We are looking among 9 films that contain lead for one with an ionisation energy of 5.44 eV, give or take 0.09 eV. Candidates are calculated one by one with r2SCAN in GPAW 26.7.0. Here is the band gap of each candidate, taken from earlier calculations:

```
candidate        crystal structure   film  band gap (eV)
SnPb2Se3(100)               I4/mmm  8.6 Å            1.1
PbCl2(010)                    Pnma  4.5 Å            3.7
HgPbS2(11-20)                  R3m  4.1 Å            2.2
PbHBrO(100)                   Pnma  7.3 Å            3.3
MgPbTeSe(11-20)                R3m  8.5 Å            1.9
Pb2TeSe(110)                  P4mm  9.5 Å            0.8
SnPb4S5(010)                  Immm  5.8 Å            1.8
SnPb2Te2Se(100)               Imm2  4.4 Å            1.1
SnPbTeSe(11-20)                R3m  8.8 Å            1.1
```

Among films that contain lead, those with a larger band gap mostly have a higher ionisation energy as well, judging by earlier results. That shapes which candidate we try.

First up is SnPb2Te2Se(100), with an ionisation energy of 4.55 eV. That is too low, so we move to a crystal with a larger band gap: MgPbTeSe(11-20), at 1.9 eV. It gives 5.26 eV. A linear estimate from the last two points lands at about 2.1 eV for band gap. The closest remaining candidate is HgPbS2(11-20) (2.2 eV), which gives 5.41 eV. The search is done, since this crystal is the match. Total: three runs.